There are 11 crystals of space group P3m1 to choose from. We want one with an elastic constant C13 of 26.84 GPa, give or take 1.00 GPa. Each candidate is calculated in turn with PBE in CP2K 2026.2.

Past calculations have worked out the mean nearest-neighbour distance for each of these crystals. The table below collects them.

| candidate | mean nearest-neighbour distance (Å) |
|---|---|
| AlB2AsP2 | 2.0832 |
| GaBP2 | 2.0930 |
| YScN2 | 2.1874 |
| GaAlAs2 | 2.4897 |
| Al3As2P | 2.4325 |
| ZnCdHgTe3 | 2.7827 |
| Ga2AsP | 2.4233 |
| In2PN | 2.3051 |
| AlBPN | 1.7798 |
| AlIn2P2N | 2.3058 |
| MnZnSO | 2.1163 |

Earlier results for crystals of space group P3m1 show a pattern. Those with a larger mean nearest-neighbour distance mostly have a lower elastic constant C13. This guides the choice of the next candidate.

The first candidate is AlB2AsP2. Its elastic constant C13 comes out at 42.39 GPa. That is too high. So the next crystal should have a larger mean nearest-neighbour distance. We pick In2PN, with 2.3051 Å. It gives 47.36 GPa. In2PN breaks the rule of thumb. Its result is further from the target. Other things besides the mean nearest-neighbour distance matter. The search continues. To bring the value down, we need a larger mean nearest-neighbour distance. GaAlAs2 has 2.4897 Å and gives 27.45 GPa. That matches the target of 26.84 GPa. The search ends here, after three runs.